The question is which of 13 crystals that contain indium has a mean nearest-neighbour distance of 2.9267 Å, within 0.0400 Å. We calculate the mean nearest-neighbour distance for one candidate at a time, with PBEsol in VASP.

The following table gives the known mean atomic mass of the candidates.

```
candidate	structure	mean atomic mass (u)
Y2Sc6AlInN10	Pm	36.5
Ga3InSbAs2P	Pm	78.3
In2BAsN2	Imm2	57.2
Ga2InCu3O6	C2/m	45.1
Y2InP3	P-6m2	64.3
Ga3InB2P6	P3m1	44.3
LiInPtPb	F-43m	131.0
YIn3N4	P2_1/m	61.2
Sc2GaIn2N5	Imm2	45.9
Mg5In2	C2/m	50.2
In2Ni3Ag	I4mm	85.6
In4Bi3Sb	I4mm	151.0
Al6In	C2/m	39.5
```

To guide the choice, we rely on a trend seen in earlier results for crystals that contain indium: where the mean atomic mass is higher, the mean nearest-neighbour distance is mostly larger as well.

For Al6In, the first candidate, the mean nearest-neighbour distance is 2.8457 Å.

That is too low, so a crystal with a higher mean atomic mass is next: Sc2GaIn2N5, with a mean atomic mass of 45.9 u. It gives 2.2041 Å.

The result for Sc2GaIn2N5 moved away from the target, against the rule of thumb. So the mean atomic mass is not all that counts. We continue the search. We are below the target and go to a higher mean atomic mass: the calculation for LiInPtPb, with a mean atomic mass of 131.0 u, yields 2.9065 Å.

Hence this crystal is the one we set out to find, and the search ends.